Task: among 14 crystals of space group P-3m1, find one with a density of 7.0 g/cm³, within 0.2 g/cm³. I compute one candidate at a time, using MACE-MPA-0+D3(BJ) in MACE. The mean atomic mass is known in advance for all candidates:

```
candidate   mean atomic mass (u)
Ce2TiO6                    47.12
BaHfN2O8                   39.32
Cd3SeS2                    80.05
MgAl2C2                    20.46
BaHfAs2O8                  49.47
Sr3MgNb2O9                 41.13
In2CdSnO6                  55.68
Sc2GaInSe6                 74.83
BeSe                       43.99
Al2CdSiO6                  29.05
BaHfP2O8                   42.15
CaMg2Sb2                   66.44
ZrHf2O6                    60.47
CaH2O2                     14.82
```

I rely on a trend seen in earlier results for crystals of space group P-3m1: a higher mean atomic mass usually means a higher density.

I begin with CaH2O2 and get a density of 2.3 g/cm³. Too low a result was obtained, and the next candidate, ZrHf2O6, was picked for its higher mean atomic mass of 60.47 u. Its result is 9.2 g/cm³. The last two results, joined by a straight line, point to a mean atomic mass of about 45.91 u. I pick Ce2TiO6, at 47.12 u, and get 6.5 g/cm³. Linear estimate: the target lies near a mean atomic mass of 49.59 u. The closest remaining candidate is BaHfAs2O8 (49.47 u), which gives 5.0 g/cm³. The result for BaHfAs2O8 moved away from the target, against the rule of thumb. So the mean atomic mass is not all that counts. I continue. We are below the target, so I chose In2CdSnO6, which has a higher mean atomic mass (55.68 u). The calculation gives 6.9 g/cm³. This crystal meets the target. Done after five runs.